This exercise looks for a band gap of 2.85 eV, within 0.07 eV, among 10 crystals of space group Cm that contain oxygen. Candidates are run one after the other with PBE+U in SIESTA. All structures had been relaxed beforehand with PBEsol. The following table gives the known mean atomic mass for each candidate.

```
candidate   mean atomic mass (u)
Ba3HfAl2O8                 55.17
Mn2MoSiO7                  31.45
Ba3Al2SnO8                 50.90
TaVCdO6                    48.92
TiMn2MoO7                  33.24
Ba3TiAl2O8                 45.84
HfTi3O8                    37.51
Mn2MoGeO7                  35.50
Ta2FeBiO8                  62.89
Ba3ZrAl2O8                 48.94
```

Within crystals of space group Cm that contain oxygen, earlier results show that the band gap is mostly larger when the mean atomic mass is higher. Candidates are chosen with this in mind. We start with TaVCdO6 and obtain a band gap of 2.35 eV. We need a higher value and therefore a higher mean atomic mass. The next candidate, Ba3HfAl2O8 (55.17 u), yields 2.85 eV. The search ends with this crystal, which meets the target after two runs.